The aim of this search is the biaxial strain in the (0001) plane that brings the density of TaMoTe2S2 (P3m1) to 7.50 g/cm³ within 0.02 g/cm³. All runs use PBE+D3(BJ) in GPAW. I can only run calculations at the following settings: 0, +0.8, +1.6 and +2.4 %.

I started at 0 %, which gives 7.82 g/cm³.

The value so far was too high. Since stretching a crystal usually lowers its density, I moved to +0.8 %, on the side this points to, and obtained 7.71 g/cm³.

The linear estimate from the last two runs is about +2.33 %. At +2.4 %, the nearest setting I can use, the result is 7.51 g/cm³.

That is close enough to the target of 7.50 g/cm³, and the search ends here.